### Target formation energy among crystals that contain indium

The question is which of 11 crystals that contain indium reaches a formation energy of -0.5587 eV/atom, within 0.0700 eV/atom. I compute the candidates one by one with MACE-MPA-0 in MACE.

The volume per atom of each candidate is known from earlier calculations and is listed below.

| candidate | structure | volume per atom (Å³) |
|---|---|---|
| Ga3In5Sb4P4 | Pm | 28.8 |
| YIn2N3 | Immm | 13.6 |
| ZrIn2PbO6 | R32 | 14.0 |
| KIn2AgSe4 | I-4 | 32.0 |
| InTe | I4/mcm | 33.9 |
| Sc4InN5 | C2/m | 11.7 |
| Zn3Al2GaIn3O12 | Cm | 11.8 |
| GaIn3Te4 | I422 | 32.5 |
| In12BiSb4AsP6 | Cm | 30.9 |
| Al3Ga2InN6 | Pm | 11.8 |
| ZrInN2 | P4/mmm | 12.8 |

Earlier results for crystals that contain indium show that those with a larger volume per atom mostly have a higher formation energy. I used this to choose among the candidates.

GaIn3Te4 comes first, and its formation energy is -0.2778 eV/atom. To bring the value down, I pick Ga3In5Sb4P4, with a smaller volume per atom (28.8 Å³), and get -0.1622 eV/atom. The result for Ga3In5Sb4P4 moved away from the target, against the rule of thumb, so the volume per atom is not all that counts. I continue the search. To bring the value down, I pick YIn2N3, with a smaller volume per atom (13.6 Å³), and get -0.4294 eV/atom. Too high, so next comes Sc4InN5 with a smaller volume per atom of 11.7 Å³, giving -1.5096 eV/atom. Too low, so next comes ZrInN2 with a larger volume per atom of 12.8 Å³, giving -0.5789 eV/atom. With this result, the search is complete. This is the crystal I was after.